Screening crystals that contain manganese for a target maximum atomic spin moment

Which of 11 crystals that contain manganese has a maximum atomic spin moment of 3.40 μB, within 0.10 μB? The maximum atomic spin moment is calculated with PBEsol in VASP, one candidate at a time. Each candidate's volume per atom, known from earlier calculations, is shown in the table.

```
candidate    structure  volume per atom (Å³)
Li7Mn4IrO12         C2                 8.634
MnCdS2            P3m1                22.946
MnFePd3Pt3        Amm2                14.265
TiMnSi2           P2_1                12.868
Li2Mn3NiO8         R3m                 9.501
MnAgP            P-62m                14.987
Li2Mn3CuO8         R3m                 9.532
VMnB2             Amm2                 8.442
Mn2GaAgSe4       I-42m                24.286
Mn2Au             Fmmm                14.119
MnNi2Pt           Pmmm                12.108
```

Guiding the choice is a trend from earlier results for crystals that contain manganese: those with a larger volume per atom mostly have a larger maximum atomic spin moment.

With TiMnSi2 as the starting point, the result is 0.58 μB.

With the value too low, Mn2GaAgSe4 is tried next for its larger volume per atom of 24.286 Å³. Result: 4.24 μB.

Drawing a straight line through the last two points suggests a volume per atom of roughly 21.665 Å³, so MnCdS2 (22.946 Å³) is next. It gives 4.29 μB.

The result for MnCdS2 moved away from the target, against the rule of thumb, so volume per atom is not all that counts. The search goes on. With the value too high, MnAgP is tried next for its smaller volume per atom of 14.987 Å³. Result: 3.44 μB.

This is the crystal that was looked for. It meets 3.40 μB, and the search needed four runs.